### Search over share of O replaced by S for a prescribed mean nearest-neighbour distance of WO3 (ReO3 type)

Using GPAW with r2SCAN, we determined which share of O replaced by S brings the mean nearest-neighbour distance of WO3 (ReO3 type) to 2.324 Å, allowing a deviation of 0.020 Å. Runs are available at 0, 33.3, 66.7, 83.3 and 100 % and at no other settings.

At 66.7 %, the calculated value is 2.115 Å. As the result lies below the target and one point alone does not show which way to proceed, we tried 33.3 % next, obtaining 2.009 Å. The last step went in the wrong direction, so the next run was made on the other side, at 83.3 %. It gives 2.174 Å. The previous step fell short of the target while moving the right way. The next setting, 100 %, gives 2.330 Å. As this falls within the tolerance, the search stops, having taken four runs in total.